# Search for the share of In replaced by Al at which ScIn3O6 (R3) reaches a target elastic constant C44

For ScIn3O6 (R3), the share of In replaced by Al is varied until the elastic constant C44 is 61.00 GPa within 2.00 GPa. All runs use SevenNet-l3i5 in SevenNet. The available settings are limited to 0, 33.3, 66.7 and 100 %.

A first run at 33.3 % yields 70.83 GPa. The result lies above the target, and a single run gives no direction. The run at 0 % gives 60.58 GPa. This is within the tolerance. The search is complete after two runs.